Calculations with PBE, performed in Quantum ESPRESSO, are used to locate the biaxial strain in the (10-10) plane at which C (P6_3/mmc) has a mean nearest-neighbour distance of 1.516 Å, within 0.003 Å. Calculations are available only at the following settings: -4.5, -3, -1.5 and 0 %.

The search begins at -1.5 %, where the result is 1.526 Å. It is well established that stretching a crystal usually moves its atoms apart. As the current result was too high, the setting -4.5 % was the sensible next choice, and it returned 1.494 Å. A straight line through the last two runs reaches the target at about -2.4 %. The nearest available setting is -3 %, which gives 1.509 Å. The target of 1.516 Å lies between the results for -3 % and -1.5 %, two settings that sit next to each other, and both fall outside the tolerance. The better of them is -3 %, with 1.509 Å. Were a setting between them available, linear interpolation indicates it would lie near -2.4 %.